## Screening crystals of space group P-6m2 for a target density of states near the Fermi level

Among 8 crystals of space group P-6m2, we look for a density of states near the Fermi level of 0.40 states/eV per atom, to within 0.01 states/eV per atom, running LDA in ABINIT for one candidate after another. Before the calculations, each structure was relaxed with PBE.

For guidance, the known mean atomic mass of each candidate appears in the following table.

\begin{tabular}{lr}
\hline
candidate & mean atomic mass (u) \\
\hline
ZnBC & 29 \\
SiBC & 17 \\
HfNbN2 & 75 \\
WMoBr2N2 & 78 \\
NbMoN2 & 54 \\
GaBC & 31 \\
TaNbN2 & 75 \\
TaMoN2 & 76 \\
\hline
\end{tabular}

For crystals of space group P-6m2, a higher mean atomic mass has mostly gone with a higher density of states near the Fermi level in earlier results. The choice is guided by that.

The first candidate is HfNbN2, and its density of states near the Fermi level comes out as 0.35 states/eV per atom.

Below target, so the search moves to a higher mean atomic mass: WMoBr2N2 at 78 u gives 0.75 states/eV per atom.

Too high. Turning to a lower mean atomic mass, the next candidate is TaMoN2 (76 u), which gives 0.40 states/eV per atom.

This is the crystal that was looked for. It meets 0.40 states/eV per atom, and the search needed three runs.